Calculations with HSE06+D3(BJ) in VASP were used to find which of 9 crystals of space group P-3m1 that contain sulfur has a band gap of 0.788 eV, within 0.090 eV. We calculated one candidate at a time. The calculations used structures that had previously been relaxed with r2SCAN+D3(BJ).

The following table lists the mean atomic mass, which is known for every candidate.

| candidate | mean atomic mass (u) |
|---|---|
| Pt2SeS3 | 94 |
| BS | 21 |
| HfSnS4 | 71 |
| MoSeS | 69 |
| HfPtS4 | 84 |
| ZrHfS4 | 66 |
| BeS | 21 |
| ZrSi3S8 | 36 |
| TaMoS4 | 68 |

For crystals of space group P-3m1 that contain sulfur, earlier results indicate that the band gap is mostly smaller where the mean atomic mass is higher. The choice of candidates follows this trend.

1. ZrHfS4 was calculated first and gave a band gap of 1.691 eV.
2. The last result exceeded the target. We therefore moved to a higher mean atomic mass and calculated Pt2SeS3 (94 u), obtaining 0.834 eV.

It is therefore the crystal that was looked for. The search required two runs.